**Which of the crystals of space group C2 has the desired effective hole mass?**

Calculations with PBE in CP2K are used to identify which of 12 crystals of space group C2 reaches an effective hole mass of 3.756 mₑ, within 0.100 mₑ, by taking the candidates one at a time. Before these calculations, the crystal structures had been relaxed with a different method, namely PBEsol. Before the search begins, it helps to recall the minimum direct gap of each candidate, which earlier calculations have already provided. These values are given in the following table.

| candidate | minimum direct gap (eV) |
|---|---|
| ScInSi2O7 | 3.64 |
| HfSi2O6 | 5.50 |
| Si3SnO8 | 3.64 |
| HfCdSi2O7 | 3.91 |
| ZnCdBi4Se8 | 0.36 |
| ZrWBi2O8 | 2.17 |
| Si3GeO8 | 4.85 |
| Al5Ga2As7 | 1.53 |
| ZnGa2Se2S2 | 1.83 |
| LiAgP2Se6 | 0.82 |
| Si2GeSn3N8 | 1.27 |
| TiSi2O6 | 4.34 |

For crystals of space group C2, earlier results suggest that the minimum direct gap and the effective hole mass tend to rise together: a larger minimum direct gap mostly comes with a larger effective hole mass. This guides the choice of candidates.

1. Our first calculation is for Si3SnO8, and it returns an effective hole mass of 3.458 mₑ.
2. Being below the target, the result points toward a larger minimum direct gap, so we calculate HfCdSi2O7 (3.91 eV) and find 2.234 mₑ.
3. The result for HfCdSi2O7 moved away from the target, against the rule of thumb, so the minimum direct gap is clearly not all that counts. The search continues nonetheless. Because the last value is too low, the next candidate should have a larger minimum direct gap. HfSi2O6, at 5.50 eV, is chosen and yields 3.745 mₑ.

Because this result meets the target of 3.756 mₑ within the tolerance, this crystal is the one the search was after.